The aim is to find, among 8 crystals that contain niobium, one with a formation energy of -1.2393 eV/atom, within 0.0800 eV/atom. We calculate the formation energy for one candidate at a time with PW91 in SIESTA.

From earlier calculations, the candidates have the following values of mean nearest-neighbour distance:

| candidate | structure | mean nearest-neighbour distance (Å) |
|---|---|---|
| HfNbN | P3m1 | 2.227 |
| TaNbC2 | P4/mmm | 2.237 |
| Ta2NbWO8 | P2/m | 2.017 |
| NbP | P6_3/mmc | 2.458 |
| HfNbO4 | Pmmn | 2.059 |
| NbW2O8 | Cmmm | 1.951 |
| Y4NbBi2SbO14 | C2/m | 2.136 |
| Ta2NbWS8 | P2/m | 2.429 |

In earlier results for crystals that contain niobium, the ones with a larger mean nearest-neighbour distance have mostly had a higher formation energy too. We use this to pick the next candidate.

Starting with Y4NbBi2SbO14, we get -2.6151 eV/atom. That is too low, so next comes a crystal with a larger mean nearest-neighbour distance: Ta2NbWS8, at 2.429 Å. It gives -0.8714 eV/atom. Too high. We move to a smaller mean nearest-neighbour distance and try TaNbC2 (2.237 Å), which gives -0.6855 eV/atom. The rule of thumb fails for TaNbC2, whose result is further from the target. So the mean nearest-neighbour distance alone isn't enough, and the search continues. Since that is too high, we pick HfNbN, whose mean nearest-neighbour distance is smaller at 2.227 Å. Its result is -1.2295 eV/atom. So this is the crystal we were looking for.